Finding the strain along [0001] under uniaxial stress at which the volume per atom of AlAs (wurtzite) is 22.81 Å³, within 0.03 Å³, took several PET-MAD-S 1.6 calculations in UPET 0.3.1, which I describe below. The settings open to us are -2, -1, 0, +1 and +2 %, and no other values can be run.

My starting point was 0 %, and the result there was 22.95 Å³. The value so far was too high, and since stretching a crystal usually gives it more volume, the next setting had to lie on the side that corrects this. I chose -1 %, which gave 22.80 Å³. Since this lies within the tolerance, the search was complete after two runs.